### Picking from crystals of two elements by minimum direct gap

Among 9 crystals of two elements I want to find one with a minimum direct gap of 1.016 eV, within 0.100 eV. The minimum direct gap is computed with PBEsol+D3(BJ) in Quantum ESPRESSO for one candidate after another. The crystal structures had been relaxed beforehand with a different method, r2SCAN. The table below lists the mean atomic mass of each candidate, which is already known.

| candidate | mean atomic mass (u) |
|---|---|
| SiC (R3m) | 20 |
| GaN (P4_2/mnm) | 42 |
| AlAs (zinc blende) | 51 |
| InBr3 (R-3c) | 89 |
| GaN (wurtzite) | 42 |
| InF3 (R-3c) | 43 |
| AlN (NiAs type) | 20 |
| AlSb (zinc blende) | 74 |
| SnS2 (Fd-3m) | 61 |

I rely on a pattern seen earlier for crystals of two elements: those with a higher mean atomic mass mostly show a smaller minimum direct gap.

1. Starting with AlAs, I get 1.882 eV.
2. Too high, then. I move to SnS2, whose mean atomic mass is higher at 61 u, and get 1.201 eV.
3. That is too high, so I turn to a crystal with a higher mean atomic mass: AlSb, at 74 u. It gives 1.375 eV.
4. With AlSb the value went the wrong way, contrary to the rule of thumb. Clearly the mean atomic mass does not decide everything, and the search continues. Since the value lies above the target, I choose a crystal with a higher mean atomic mass. This is InBr3 (89 u), which gives 1.071 eV.

That meets the target 1.016 eV within the tolerance, so the search ends with this crystal.